Searching crystals that contain lutetium for a given longitudinal speed of sound

The search covers 15 crystals that contain lutetium, looking for a longitudinal speed of sound of 3.846 km/s give or take 0.100 km/s. Each candidate is calculated in turn, with PBEsol in GPAW 26.7.0. Earlier calculations give the volume per atom of each candidate, as listed below.

| candidate | volume per atom (Å³) |
|---|---|
| LaLuV2O8 (I-4m2) | 13.797 |
| Lu2MgAl (Heusler) | 22.380 |
| LuYO3 (P3m1) | 12.869 |
| Lu3TiH8 (Pm-3m) | 9.259 |
| LuScP2O8 (I-4m2) | 11.014 |
| LuYF6 (P2/m) | 14.036 |
| LuYSc2O6 (R3) | 13.130 |
| KLuF4 (R-3m) | 15.236 |
| LuGa3 (Cu3Au type) | 17.788 |
| LuPd3 (Cu3Au type) | 16.271 |
| LuNiSb (half-Heusler) | 19.616 |
| CsLuC2O6 (C2/c) | 15.040 |
| LaLuO3 (P-6m2) | 19.661 |
| La2LuScO6 (P-6m2) | 15.327 |
| LuCoCuP2 (I-4m2) | 13.502 |

Earlier results suggest a rule for crystals that contain lutetium. Those with a larger volume per atom mostly show a lower longitudinal speed of sound, and the next candidate is picked accordingly. First candidate: LuYF6. It gives 5.146 km/s. Too high. The next candidate should have a larger volume per atom, so LuGa3 (17.788 Å³) is tried. It gives 3.956 km/s. Linear estimate from the last two results: a volume per atom of about 18.135 Å³. The closest remaining candidate is LuNiSb, at 19.616 Å³. It gives 4.465 km/s. For LuNiSb, the result moved away from the target rather than towards it. Volume per atom is therefore not the whole story. The search continues. Since the value is too high, Lu2MgAl is chosen for its larger volume per atom of 22.380 Å³. Its result is 3.942 km/s. This is the crystal that was looked for, so the search ends here.